**The pressure at which ZrTi2Pb3O9 (Cmmm) attains a prescribed volume per atom**

This section determines, by calculation with PBEsol in VASP, the pressure that gives ZrTi2Pb3O9 (Cmmm) a volume per atom of 12.705 Å³ to within 0.020 Å³. At settings other than 0, 1.5, 3 and 4.5 GPa, no runs could be done.

The first run, at 0 GPa, gives 12.827 Å³.

It is known that pressure lowers the volume per atom. With the current value too high, the search therefore moves to 1.5 GPa, where the result is 12.716 Å³. This result is close enough to the target of 12.705 Å³, so the search stops here, after two runs in total.